Calculations with PBEsol in GPAW determine which biaxial strain in its plane brings the electron affinity of CdCl2 (single layer) to 4.00 eV, within 0.01 eV. For this search, runs are limited to -0.8, 0, +0.8 and +1.6 %.

A first calculation at −0.8 % gives 3.86 eV. The first run used the outermost setting and gave a value that is too low. Only settings on one side remain, so the next run uses +0.8 %. It gives 3.95 eV. A straight line through the two latest results gives about +1.69 %. The nearest setting that can be used is +1.6 %. It gives 4.00 eV. That lies within the tolerance, so no further run is needed. Total: three runs.